# A search by density among crystals of space group Pmm2 that contain silicon

Question: which of 12 crystals of space group Pmm2 that contain silicon has a density of 6.1 g/cm³, within 0.2 g/cm³? The density is calculated with PET-OMat-S in UPET, one candidate at a time. For each candidate the mean atomic mass is available in advance:

\begin{tabular}{lr}
\hline
candidate & mean atomic mass (u) \\
\hline
TiNbSi2 & 49 \\
TiVSi2 & 39 \\
Si2SnC & 47 \\
ZrTi3Si4 & 43 \\
HfTiW2Si4 & 88 \\
ZrNiSi2 & 52 \\
Hf4Ta3VSi8 & 96 \\
TiTaSi2 & 71 \\
ZrTi2TaSi4 & 60 \\
Co7IrSi4 & 60 \\
ZrCo3Si4 & 48 \\
TiTaSiGe & 82 \\
\hline
\end{tabular}

Earlier data on crystals of space group Pmm2 that contain silicon help here. Those with a higher mean atomic mass tend to have a higher density. So the mean atomic mass points to the next candidate.

The search begins with Hf4Ta3VSi8, whose density is 9.5 g/cm³. Too high. Next comes a crystal with a lower mean atomic mass, ZrTi2TaSi4 (60 u). Result: 6.2 g/cm³. That is close enough to 6.1 g/cm³. This crystal is the answer.